Which of these 12 crystals that contain zinc has a band gap of 1.45 eV, within 0.10 eV? We calculate the band gap for one candidate at a time, using r2SCAN+rVV10 in VASP. Keep in mind that the structures were first relaxed with r2SCAN, and only then were the values calculated with another method. For every candidate, the mean atomic mass is known in advance:

```
candidate     structure  mean atomic mass (u)
KZnBi            P4/nmm                 104.5
ZnCdHgTe3            Cm                 126.9
Mg2ZnCd2HgO6         Cm                  52.9
ZnAl4CdSe8           C2                  65.5
Mg6ZnO7          I4/mmm                  23.1
ZnBeSe2          Pmc2_1                  58.1
Rb4ZnHgCl8           Pm                  63.7
Mg2Zn2CdTe5       I-4m2                  93.0
ZnAgRe2          P4/mmm                 136.4
Zn13Fe             C2/m                  64.7
MgZn3O4              Cc                  35.6
ZnCdSe2           P-4m2                  83.9
```

For crystals that contain zinc, a higher mean atomic mass mostly goes with a smaller band gap, as earlier results show. That helps us decide which candidate to try. We start with KZnBi. Its band gap comes out as 0.00 eV. We are below the target, which points to a lower mean atomic mass. The next candidate is ZnAl4CdSe8, with a mean atomic mass of 65.5 u, and it gives 2.69 eV. If we draw a straight line through the last two results, the target falls at a mean atomic mass of about 83.5 u. The closest remaining candidate is ZnCdSe2 (83.9 u), which gives 1.24 eV. Here the search comes to an end without a hit. To see why, look at the range: based on what we have computed and the rule behind the search, the mean atomic mass should sit between 65.5 u and 83.9 u. Every candidate still left lies outside it. Of the crystals we did compute, ZnCdSe2 came closest, with 1.24 eV.